# Searching crystals that contain gallium for a given elastic constant C33

The question is which of 13 crystals that contain gallium reaches an elastic constant C33 of 300.11 GPa, give or take 10.00 GPa. Each candidate gets its own PBEsol calculation in VASP.

Let's start from what we have: the volume per atom of every candidate, known from earlier calculations.

| candidate | volume per atom (Å³) |
|---|---|
| AlGa2PN2 (P3m1) | 13.667 |
| GaAlN2 (R3m) | 10.921 |
| GaInAs2 (R3m) | 25.466 |
| Al2GaN3 (P-3m1) | 8.659 |
| Al2GaAsN2 (P3m1) | 13.746 |
| GaAg2Au (P-6m2) | 16.557 |
| AlGa3Sb4 (R3m) | 28.781 |
| GaInS3 (R3c) | 19.852 |
| GaCuSe2 (R-3m) | 22.412 |
| AlGaIn2O4 (P-3m1) | 12.205 |
| Al2GaNi2 (P3m1) | 13.425 |
| AlGaHgS4 (I-4) | 22.131 |
| Al3GaH12 (R-3m) | 11.644 |

Looking at earlier results for crystals that contain gallium, we see that a larger volume per atom usually comes with a lower elastic constant C33. That tells us where to look.

Our first calculation is for AlGaHgS4, and it gives 58.95 GPa. Since the result is below the target, we pick Al2GaNi2 with its smaller volume per atom of 13.425 Å³. That gives 318.21 GPa. A linear estimate from the last two runs points to a volume per atom of around 14.033 Å³. So next is Al2GaAsN2, at 13.746 Å³, and the result is 261.57 GPa. Too low. Next is AlGa2PN2, whose volume per atom is smaller at 13.667 Å³, and it gives 293.92 GPa. That matches the target of 300.11 GPa within the tolerance, so this crystal is the one we wanted.